For MgO (rock salt), the volume per atom is to be found at which the pressure equals 0.1 GPa to within 0.7 GPa. The question is answered by calculations with revPBE, using the unnamed code. No settings other than 8.624, 9.221, 9.374, 9.733, 9.856 and 10.251 Å³ were considered in the calculations.

A first run is made at 8.624 Å³. It gives 24.7 GPa. The next run used 9.374 Å³, which gave 7.9 GPa. This setting was chosen on the side indicated by physics, since a smaller volume means a higher pressure and the preceding value was too high. The last two runs, joined by a straight line, place the target at about 9.72 Å³. At 9.733 Å³, the nearest setting available, 1.9 GPa is obtained. A linear estimate through the last two results gives about 9.84 Å³. The closest available setting, 9.856 Å³, is used next and yields 0.1 GPa. The deviation from the target is within the tolerance. The search was therefore closed.

The following table lists every run described above, in the order of execution.

```
volume per atom (Å³)  pressure (GPa)
8.624                           24.7
9.374                            7.9
9.733                            1.9
9.856                            0.1
```